## Lattice parameter a of MoH3F3 (R3m) as a function of pressure

Question: at which pressure does the lattice parameter a of MoH3F3 (R3m) reach 6.29 Å, within 0.01 Å? We answer this with rev-vdW-DF2 calculations in VASP 6.6.1. Only the settings 0, 4, 8 and 12 GPa are available for runs.

At 8 GPa, the first calculation gives 6.35 Å.

The last result is too high. The relevant physics is that pressure usually shortens the lattice parameters. 12 GPa lies on the side this suggests. Its result is 6.30 Å.

This matches 6.29 Å within the tolerance. No further runs are needed.